# Tuning the volume per atom of Y2Ga8Co (P4/mmm) by strain along [001] under uniaxial stress

Target: volume per atom of Y2Ga8Co (P4/mmm) equal to 18.21 Å³, tolerance 0.02 Å³. Variable: strain along [001] under uniaxial stress. Method: PBE. Program: the unnamed code. Runs are available only at the following settings: -2, -1, 0, +1 and +2 %.

The first run is made at 0 % and gives 18.26 Å³.

As stretching a crystal usually gives it more volume, a value that is too high indicates on which side to continue. The next run uses -1 % and yields 18.18 Å³. No available setting meets the tolerance. The target of 18.21 Å³ falls between the results for -1 % and 0 %, which are adjacent settings. Closest result: 18.18 Å³, with -1 %. A straight line between the two results gives the target at approximately -0.6 %.